# Share of In replaced by B required for a specified volume per atom in InAlN2 (Cm)

This memo records a search for the share of In replaced by B at which InAlN2 (Cm) has a volume per atom of 9.58 Å³, within 0.20 Å³, using PET-OMat-S in UPET 0.3.1. Only the settings 0, 33.3, 66.7 and 100 % can be run.

The search starts at 0 %, which gives 13.06 Å³. The extreme setting used first gave a value above the target, so the search continues on one side only, with 33.3 %. The result is 11.13 Å³. A straight line through the last two runs reaches the target at about 60 %. The nearest available setting is 66.7 %, which gives 9.52 Å³. The result meets the target of 9.58 Å³ within tolerance. The search ends after three runs.